The question here is which thickness of a film with (110) faces gives LiBO2 (I-42d) an ionisation energy of 6.546 eV, to within 0.020 eV. Calculations with rSCAN, run in VASP, are used to answer it. All calculations start from structures that were relaxed earlier with PBE. We can perform runs at 4.5, 6, 7.4 and 8.9 Å, but at no other settings.

At 8.9 Å, the starting point, the calculation gives 6.923 eV. The value obtained at the extreme setting used first is too high. This leaves only the settings on one side to be examined, beginning with 7.4 Å, for which the calculation gives 6.899 eV. Since the last step fell short, the search continues in the same direction to 6 Å, which gives 6.848 eV. The value moved toward the target but did not reach it. Going further, to 4.5 Å, gives 6.558 eV. The deviation from the target is now within the tolerance. The search therefore ends after four runs.